At which biaxial strain in the (0001) plane does the maximum zone-centre phonon frequency without LO shift of GaInP2 (P3m1) come to 366.13 cm⁻¹, within 0.90 cm⁻¹? Calculations with PET-OMat-S+D3(BJ), run in UPET 0.3.1, are used to answer this. Only the settings 0, +1.5, +3 and +4.5 % can be used for runs.

First, +4.5 % is tried, giving 348.32 cm⁻¹. The result from the first run, made at one end of the settings, is too low. The search is thus confined to one side, and +3 % follows. The value obtained is 353.43 cm⁻¹. A linear estimate from the last two runs puts the target near −0.7 %. The closest setting available is 0 %, which gives 366.49 cm⁻¹. The target of 366.13 cm⁻¹ is met within the tolerance. The search is complete after three runs.